## Finding a crystal with the wanted longitudinal speed of sound among crystals of three elements

Which of these 12 crystals of three elements reaches a longitudinal speed of sound of 7.2 km/s, within 0.2 km/s? We find out by running MACE-MPA-0 in MACE 0.3.16 on one candidate after another. The table lists the mean nearest-neighbour distance of each candidate, as known from earlier calculations.

```json
[
  {"candidate": "MgSnTe2", "structure": "P4/mmm", "mean nearest-neighbour distance (Å)": 3.103},
  {"candidate": "TaNbO4", "structure": "Cmmm", "mean nearest-neighbour distance (Å)": 2.020},
  {"candidate": "ScAlO3", "structure": "R3c", "mean nearest-neighbour distance (Å)": 1.928},
  {"candidate": "In3As2P", "structure": "C222", "mean nearest-neighbour distance (Å)": 2.623},
  {"candidate": "Y4P2Se3", "structure": "P-6m2", "mean nearest-neighbour distance (Å)": 2.827},
  {"candidate": "Cu2AgPt", "structure": "P4mm", "mean nearest-neighbour distance (Å)": 2.609},
  {"candidate": "Al3CoRh", "structure": "P3m1", "mean nearest-neighbour distance (Å)": 2.479},
  {"candidate": "GeSiC2", "structure": "P3m1", "mean nearest-neighbour distance (Å)": 1.935},
  {"candidate": "MnInCo2", "structure": "Heusler", "mean nearest-neighbour distance (Å)": 2.608},
  {"candidate": "CaSnO3", "structure": "cubic perovskite", "mean nearest-neighbour distance (Å)": 2.202},
  {"candidate": "AlIn5As6", "structure": "Cm", "mean nearest-neighbour distance (Å)": 2.594},
  {"candidate": "Co2Ni3O5", "structure": "R-3m", "mean nearest-neighbour distance (Å)": 2.128}
]
```

The choice is guided by earlier results for crystals of three elements, in which those with a larger mean nearest-neighbour distance mostly have a lower longitudinal speed of sound. Starting with MgSnTe2, we get 3.4 km/s. The value is too low. Going to a smaller mean nearest-neighbour distance, the next candidate is Al3CoRh at 2.479 Å, giving 6.6 km/s. Since the result is below the target, we pick CaSnO3, with a smaller mean nearest-neighbour distance of 2.202 Å. Result: 7.1 km/s. So this is the crystal we wanted, and the search ends here.